A target band gap among crystals of 5 elements

The question is which of 13 crystals of 5 elements reaches a band gap of 1.6 eV, with a tolerance of 0.2 eV. r2SCAN calculations in VASP test one candidate at a time. From earlier calculations, the formation energy of every candidate is already known.

| candidate | structure | formation energy (eV/atom) |
|---|---|---|
| Nb3Co3Si2GeSn | Pm | -0.23 |
| Sn2Pb4Te4SeS | Cm | -0.45 |
| KBaNbSnO6 | F-43m | -2.67 |
| Ca2Ag3AuSi2S8 | P2 | -0.94 |
| Al5GaSbAs3P2 | Cm | -0.53 |
| SrHf2Si6PbO18 | P312 | -3.18 |
| YSc2AlInN5 | C2/m | -1.46 |
| Ti2Ta2NbVC6 | Amm2 | -0.81 |
| ZnCu2GeTeSe3 | P1 | -0.38 |
| AlGaInBP4 | Pm | -0.32 |
| MgAlInTe2S2 | C2 | -0.92 |
| Mg2Ge2SbAs2P | C2 | -0.30 |
| HfCuAgHgS4 | I-4 | -0.74 |

For crystals of 5 elements, earlier results show that the band gap is mostly smaller when the formation energy is higher, so the next candidate is chosen with that in mind. First up is KBaNbSnO6, with a result of 3.8 eV. Too high, so the search moves to a higher formation energy. Ca2Ag3AuSi2S8, at -0.94 eV/atom, gives 1.5 eV. This crystal is the one that was looked for, so the search ends here.